Goal: an effective hole mass of 0.125 mₑ, within 0.009 mₑ. Candidates: 12 crystals of space group Imm2 that contain sulfur. Method: PBEsol in VASP, one candidate per run.

Each candidate's minimum direct gap has been calculated before. The values are listed below.

| candidate | minimum direct gap (eV) |
|---|---|
| Zn2BeSeS2 | 2.55 |
| MgCd2S3 | 1.68 |
| Mg3Zn4Se4S3 | 1.81 |
| Zn3Se2S | 1.43 |
| MgZn2S3 | 2.43 |
| Zn3SeS2 | 1.71 |
| MgHg2S3 | 0.54 |
| Mg2CdSe2S | 1.96 |
| MgCd4Se4S | 0.83 |
| Zn2HgSe2S | 0.37 |
| Zn2BeSe2S | 2.00 |
| Mg2Pb3SeS4 | 1.00 |

We use a trend from earlier results. In crystals of space group Imm2 that contain sulfur, the effective hole mass is mostly larger when the minimum direct gap is larger. For Zn2BeSe2S, the first candidate, the effective hole mass is 0.328 mₑ. The result is above the target. Next: a crystal with a smaller minimum direct gap, namely MgHg2S3 (0.54 eV). Result: 0.214 mₑ. Above the target. Next candidate: Zn2HgSe2S, with a smaller minimum direct gap of 0.37 eV. Result: 0.122 mₑ. That matches the target. The search stops here.